A bulk modulus of 44.38 GPa, to within 4.00 GPa, is sought among 10 crystals that contain barium. One candidate at a time is calculated with PBEsol in VASP 6.6.1.

The formation energy of each candidate is known from earlier calculations and is listed in the following table.

```
candidate           formation energy (eV/atom)
Ba2ZrPbO6 (P4/mmm)                      -2.586
BaAuAs (P6_3/mmc)                       -0.951
Ba4Se3O (Pm-3m)                         -2.014
Ba2Mg4Sb3As (Cm)                        -0.813
BaSiO3 (Amm2)                           -2.782
BaZnC2O6 (R-3m)                         -1.904
BaCaHf2O6 (P4/mmm)                      -3.416
BaSn2PbS4 (C2/m)                        -0.878
BaSr2O3 (Cmcm)                          -2.697
BaSiF6 (R-3m)                           -3.583
```

In earlier results for crystals that contain barium, the formation energy and the bulk modulus mostly change in opposite directions: a higher formation energy is accompanied by a lower bulk modulus. The choice of candidates follows this trend.

For BaAuAs, the first candidate, a bulk modulus of 59.74 GPa is calculated. As the value lies above the target, Ba2Mg4Sb3As is selected, having a higher formation energy of -0.813 eV/atom. It gives 41.34 GPa. This crystal is accordingly taken as the one that was looked for, and no further crystals are examined.